### A search over share of Te replaced by Se for the wanted density of BeTe (zinc blende)

The goal is a density of 4.6 g/cm³ for BeTe (zinc blende), within 0.1 g/cm³. We look for the share of Te replaced by Se that gives it. The runs use PBEsol in VASP. The catch is that runs exist for 0, 25, 50, 75 and 100 % and for nothing in between.

We start at 0 %. The result is 5.1 g/cm³. With the extreme setting yielding an excessive value in the first run, the remaining candidates all lie on a single side. The subsequent calculation at 25 % returns 5.0 g/cm³. Still short of the target, though moving the right way. At 50 % we get 4.8 g/cm³. Draw a straight line through the last two runs. It hits the target at about 75 %. The nearest setting we can use is 75 %, and it gives 4.6 g/cm³. That result falls inside the tolerance. The search ends here, with four runs in total.